The aim is to determine at which share of Al replaced by Ga the density of AlCuO2 (P6_3/mmc) reaches 6.02 g/cm³, within 0.06 g/cm³. This is addressed with calculations at the PBEsol level in VASP 6.6.1. Calculations are available only at 0, 25, 50, 75 and 100 %.

Starting at 0 %, the calculation gives 5.12 g/cm³. A value that is too low at the very edge of the range leaves only one direction open. Accordingly, 50 % is tried next, with a result of 5.72 g/cm³. The last two results, joined by a straight line, point to about 75 %. The nearest available setting is used, at 75 %, and gives 6.00 g/cm³. The target of 6.02 g/cm³ is thus reached at 75 %, where the calculation gives 6.00 g/cm³.